**Tuning the lattice parameter a of PdTe2 (Pa-3) by share of Te replaced by Se**

The question is at which share of Te replaced by Se the lattice parameter a of PdTe2 (Pa-3) reaches 6.435 Å, within 0.020 Å. I answer it with PET-OMAD-S calculations in UPET. The settings open to me are 0, 37.5, 50, 87.5 and 100 %. Nothing in between can be run.

A first calculation at 0 % yields 6.587 Å. The first run was at the end of the setting range, and its value was too high. With only one direction left, I moved to 50 %, which gave 6.366 Å.

The straight line through the last two results meets the target at about 34 %. At 37.5 %, the closest setting, the result is 6.425 Å. The result is within tolerance of the target, so no further runs are needed. Total: three runs.